### Finding the strain along [100] under uniaxial stress that gives Ba3ZrTi2O9 (Cmmm) the wanted mean nearest-neighbour distance

Goal: find the strain along [100] under uniaxial stress at which Ba3ZrTi2O9 (Cmmm) has a mean nearest-neighbour distance of 2.1435 Å, give or take 0.0004 Å. Method: PET-OMAD-S in UPET 0.3.1. The settings we could run are -1.6, -0.8, 0, +0.8 and +1.6 %. Nothing in between was computed.

The first calculation, at 0 %, gives 2.1463 Å.

The value so far is too high. Since stretching a crystal usually moves its atoms apart, the next run goes to -0.8 %, which gives 2.1436 Å. That meets the target of 2.1435 Å within the tolerance. The search is finished.